### Screening crystals that contain zinc for a required effective electron mass

This search covers 9 crystals that contain zinc. The goal is an effective electron mass of 0.332 mₑ within 0.009 mₑ, and candidates are calculated one after another using TPSS in VASP. Keep in mind that the geometries come from an earlier relaxation with PBEsol. The minimum direct gaps of the candidates, known from earlier calculations, are as follows:

\begin{tabular}{lrr}
\hline
candidate & structure & minimum direct gap (eV) \\
\hline
ZnCdSe2 & P3m1 & 1.0 \\
Zn10TeSe8S & Cm & 1.2 \\
Mg6Zn2Te7Se & Imm2 & 0.8 \\
Zn3CdS4 & P3m1 & 1.8 \\
ZnPbSeS & P3m1 & 1.6 \\
MgZn2In2O6 & R3m & 1.0 \\
Zn2SiO4 & I-42d & 3.0 \\
MgZn2CdO4 & P3m1 & 0.5 \\
MgZnSi2N4 & Pc & 4.0 \\
\hline
\end{tabular}

For crystals that contain zinc, previous results indicate that the effective electron mass mostly rises with the minimum direct gap: a larger minimum direct gap tends to mean a larger effective electron mass. The choice of candidate follows this trend.

The first candidate is Zn3CdS4, and its effective electron mass comes out at 0.176 mₑ.

Too low. We move to a crystal with a larger minimum direct gap, namely MgZnSi2N4 (4.0 eV), which gives 0.329 mₑ.

This crystal meets the target of 0.332 mₑ within the tolerance, so it is the one we were looking for, found after two runs.